The aim is to find, among 13 crystals of space group P2/m that contain aluminium, one with a bulk modulus of 98.4 GPa, to within 4.0 GPa. The bulk modulus is calculated with PET-OMAD-S in UPET, one candidate at a time.

Earlier calculations give the following formation energy for each candidate.

| candidate | formation energy (eV/atom) |
|---|---|
| Al5Cd | 0.0693 |
| Sc8AlInN10 | -1.7639 |
| YAlGa2N4 | -0.7483 |
| Al6Cu2Ir | -0.2493 |
| YScAl2N4 | -1.5171 |
| Al6Cu2Rh | -0.2656 |
| ScAlIn2N4 | -0.6757 |
| YSc2AlN4 | -1.6873 |
| Sc4AlGa2InN8 | -1.1440 |
| YScAlGaN4 | -1.1554 |
| Y6ScAlN8 | -1.7375 |
| Al2CuPt | -0.4954 |
| TiTaAl8 | -0.0877 |

The choice is guided by earlier results for crystals of space group P2/m that contain aluminium: where the formation energy is higher, the bulk modulus is mostly lower.

The search starts with Y6ScAlN8, which gives 172.1 GPa. Above target. Next is ScAlIn2N4, whose formation energy is higher, at -0.6757 eV/atom. It returns 202.2 GPa. The rule of thumb fails for ScAlIn2N4, whose result lies further from the target. The formation energy is not the only factor. The search goes on. As the value is above the target, Al5Cd is chosen next for its higher formation energy of 0.0693 eV/atom. It yields 74.8 GPa. By a linear estimate, the target corresponds to a formation energy of about -0.0687 eV/atom. Of the remaining candidates, TiTaAl8 is closest at -0.0877 eV/atom. Its result is 97.2 GPa. Close enough to 98.4 GPa, so this crystal is the one looked for.